## Minimum direct gap across crystals of space group F-43m: finding a crystal with a set value

We are given 9 crystals of space group F-43m and need one with a minimum direct gap of 0.8 eV, to within 0.2 eV. Candidates are calculated one by one using r2SCAN in the unnamed plane-wave code. From earlier calculations we already have the mean nearest-neighbour distance for every candidate:

```
candidate   mean nearest-neighbour distance (Å)
SrZrSnPbO6                                2.215
TiMnIrGe                                  2.585
ZnSO4                                     1.539
LaAgPbTeO6                                2.150
SnSiO4                                    1.657
CsLiMoO4                                  2.028
CsLiWO4                                   2.038
CsLiMoS4                                  2.507
CsLiCrO4                                  1.921
```

Since earlier results for crystals of space group F-43m show that a larger mean nearest-neighbour distance mostly comes with a smaller minimum direct gap, the mean nearest-neighbour distance serves as a guide.

To start, we take SrZrSnPbO6, which gives 3.8 eV. To bring the value down, TiMnIrGe is calculated (mean nearest-neighbour distance 2.585 Å, larger): 0.8 eV. This is the crystal we were looking for, so the search ends.